Question: which of 10 films that contain gallium has a minimum direct gap of 0.65 eV, within 0.06 eV? The minimum direct gap is calculated with r2SCAN in VASP, one candidate at a time.

The mean nearest-neighbour distance of each candidate is known from earlier calculations and listed below.

| candidate | crystal structure | film | mean nearest-neighbour distance (Å) |
|---|---|---|---|
| Al2GaAsP2(010) | Imm2 | 5.9 Å | 2.36 |
| GaAgSe2(110) | I-42d | 8.4 Å | 2.43 |
| AlGa3As3P(010) | Cm | 6.0 Å | 2.39 |
| Al2GaN3(11-20) | P-3m1 | 8.7 Å | 1.95 |
| Ga2InSbAs2(100) | Imm2 | 4.2 Å | 2.48 |
| AlGa2Sb3(11-20) | P3m1 | 6.6 Å | 2.65 |
| AlGa2InP4(010) | Cm | 7.8 Å | 2.35 |
| ZnGa2S4(101) | I-42m | 4.7 Å | 2.18 |
| Ga5As4P(100) | Imm2 | 4.0 Å | 2.35 |
| GaIn3Sb2As2(010) | Cm | 6.6 Å | 2.60 |

In earlier results for films that contain gallium, mean nearest-neighbour distances and minimum direct gaps mostly move in opposite directions. A larger mean nearest-neighbour distance thus suggests a smaller minimum direct gap.

The first candidate is Al2GaN3(11-20). Its minimum direct gap comes out as 0.87 eV.

Too high, so next a crystal with a larger mean nearest-neighbour distance: ZnGa2S4(101), at 2.18 Å. It gives 2.62 eV.

ZnGa2S4(101) moved the result away from the target, against the rule of thumb. So mean nearest-neighbour distance is not all that counts. The search continues. To lower the result, the next crystal has a larger mean nearest-neighbour distance: AlGa2Sb3(11-20), 2.65 Å, giving 0.66 eV.

That is the crystal we were looking for, found after three runs.